Crystals of space group R3m: a search on maximum zone-centre phonon frequency without LO shift

Target: a maximum zone-centre phonon frequency without LO shift of 749.72 cm⁻¹, within 20.00 cm⁻¹. The candidates are 10 crystals of space group R3m. We run rev-vdW-DF2 calculations in CP2K, one crystal after another. Earlier calculations cover the volume per atom of each candidate. The values are collected in this table.

```
candidate   volume per atom (Å³)
AuCSN                       21.1
B2SbP                       15.1
LiAlTe2                     30.0
Sb2Te2S                     30.2
GaGe2SbTe5                  30.3
LiGaTe2                     30.2
TaS2                        19.4
AlGaSbAs                    27.0
LiInTe2                     33.3
GeSb2Se4                    26.6
```

Earlier results for crystals of space group R3m show a trend. Those with a larger volume per atom mostly have a lower maximum zone-centre phonon frequency without LO shift. We use this to guide the choice.

1. The search begins with LiGaTe2, which gives 391.21 cm⁻¹.
2. Since the value is too low, we look for a smaller volume per atom. AlGaSbAs has 27.0 Å³. It gives 345.13 cm⁻¹.
3. With AlGaSbAs, the value moved away from the target. This shows that the volume per atom is only a rough guide. Since the value is too low, we look for a smaller volume per atom. TaS2 has 19.4 Å³. It gives 395.89 cm⁻¹.
4. Too low. We move to a smaller volume per atom and try B2SbP (15.1 Å³). The result is 745.57 cm⁻¹.

This is the crystal the search was after. It took four runs to find it.